For Al2O3 (C2/m), the biaxial strain in the (001) plane was sought at which the density equalled 3.47 g/cm³ to within 0.01 g/cm³. The runs used CHGNet 0.3.0 in the chgnet package. Calculations could be carried out only at -1.6, -0.8, 0, +0.8 and +1.6 %.

The search began at -1.6 %, which gave 3.58 g/cm³. The current value was too high, and stretching a crystal usually lowers its density. Accordingly, -0.8 % was chosen as the next setting. Its run gave 3.54 g/cm³. The last two runs, joined by a straight line, pointed to about +0.60 %. At +0.8 %, the closest available setting, the result was 3.47 g/cm³. This met the tolerance, and no further runs were needed. In total, three runs were made.